# Matching a target mean nearest-neighbour distance of MgAg (CsCl type) through adjustment of the pressure

The aim is to determine the pressure at which the mean nearest-neighbour distance of MgAg (CsCl type) reaches 2.725 Å to within 0.008 Å. The question is addressed through calculations with PET-OMat-S in UPET. Runs were possible at 0, 4, 8, 12 and 16 GPa only, and the discussion below is confined to these settings.

A first run is made at 12 GPa, yielding 2.757 Å.

At 16 GPa, the calculation gives 2.728 Å. This setting was selected because the preceding value was too high and because pressure usually brings the atoms closer together. As this value is within the tolerance of the target, the search is concluded, having required two runs in total.